For ZrHfTiN3 (P3m1), we look for the biaxial strain in the (0001) plane that brings the volume per atom to 11.03 Å³, allowing a deviation of 0.01 Å³, and we do so by running PBEsol calculations in VASP. We should keep in mind that runs are possible only at 0, +0.75, +1.5 and +2.25 %.

The search opens with a run at 0 %, which gives 10.85 Å³. To correct a value that is too low, we use the fact that stretching a crystal usually gives it more volume. It points to +0.75 % as the next setting, for which we find 10.94 Å³. A linear estimate from the last two runs places the target near +1.50 %. The nearest setting we can use is +1.5 %, and there the calculation gives 11.04 Å³. Since this is within the tolerance of the target, the search ends at this point.

It is helpful to see the whole sequence at once, so the table below gives each run described above in the order in which it was carried out.

| strain (%) | volume per atom (Å³) |
|---|---|
| 0 | 10.85 |
| 0.75 | 10.94 |
| 1.5 | 11.04 |